The aim is to find the biaxial strain in the (100) plane at which Ga3InSe4 (Cm) has a mean nearest-neighbour distance of 2.4633 Å, to within 0.0010 Å. Each trial setting is calculated with r2SCAN+D3(BJ) using VASP 6.6.1. Runs are available at -1.6, -0.8, 0, +0.8 and +1.6 % and at no other settings.

The search opens with a run at +1.6 %, which gives 2.4874 Å. The value obtained so far is too high. Since stretching a crystal usually moves its atoms apart, the next run uses +0.8 %, which gives 2.4805 Å. Since the last step helped but did not go far enough, we move on in the same direction to 0 %. The result is 2.4732 Å. From the last two results, a linear estimate places the target at roughly −1.08 %. The run at −0.8 %, the nearest available setting, yields 2.4667 Å. The result moved the right way but is still short of the target, so we go on to −1.6 %, which gives 2.4602 Å. No setting reaches the target of 2.4633 Å. It lies between the results for the neighbouring settings −1.6 % and −0.8 %, but neither is within the tolerance. The closest is −1.6 %, with 2.4602 Å. A straight line between the two results would reach the target at about −1.22 %.